Calculations with vdW-DF-cx in SIESTA 5.4.2, done for one candidate at a time, are used to find which of 13 crystals that contain lanthanum has a volume per atom of 23.99 Å³, within 0.90 Å³.

The mean atomic mass, already known, is listed for each candidate below.

```json
[
  {"candidate": "LiLaSO", "structure": "P4/nmm", "mean atomic mass (u)": 48.48},
  {"candidate": "Cs2LiLaCl6", "structure": "Fm-3m", "mean atomic mass (u)": 62.44},
  {"candidate": "LaLuO3", "structure": "I4/mcm", "mean atomic mass (u)": 72.38},
  {"candidate": "LaAl2", "structure": "cubic Laves", "mean atomic mass (u)": 64.29},
  {"candidate": "LaYI2O2", "structure": "Imma", "mean atomic mass (u)": 85.60},
  {"candidate": "LiLa4CuO8", "structure": "Cmmm", "mean atomic mass (u)": 53.87},
  {"candidate": "Cs2NaLaCl6", "structure": "P4/mmm", "mean atomic mass (u)": 64.04},
  {"candidate": "NaLaPb2O6", "structure": "Amm2", "mean atomic mass (u)": 67.23},
  {"candidate": "LaAl2BiO6", "structure": "P4/nbm", "mean atomic mass (u)": 49.78},
  {"candidate": "LaAgW2O8", "structure": "C2/m", "mean atomic mass (u)": 61.87},
  {"candidate": "LaIrSi3", "structure": "I4mm", "mean atomic mass (u)": 83.08},
  {"candidate": "La3YI4O4", "structure": "I4mm", "mean atomic mass (u)": 89.77},
  {"candidate": "K3LaI6", "structure": "Fm-3m", "mean atomic mass (u)": 101.76}
]
```

Earlier results for crystals that contain lanthanum show that those with a higher mean atomic mass mostly also have a larger volume per atom. This guides the choice of candidates.

The search begins with LiLaSO, which gives 17.41 Å³. For LiLa4CuO8, chosen for its higher mean atomic mass of 53.87 u after a result that was too low, the calculation gives 12.96 Å³. With LiLa4CuO8, the result moved away from the target, so factors other than the mean atomic mass play a part. The search goes on. The next candidate, NaLaPb2O6, has a higher mean atomic mass (67.23 u), as the last result was too low. It gives 15.53 Å³. The next candidate, LaIrSi3, has a higher mean atomic mass (83.08 u), as the last result was too low. It gives 18.09 Å³. Since the result is too low, the next candidate has a higher mean atomic mass. La3YI4O4, with 89.77 u, gives 25.12 Å³. The last two results, joined by a straight line, point to a mean atomic mass of about 88.69 u. Taking LaYI2O2 (85.60 u), the closest remaining, gives 24.58 Å³. That is close enough to 23.99 Å³, so the search stops after six runs.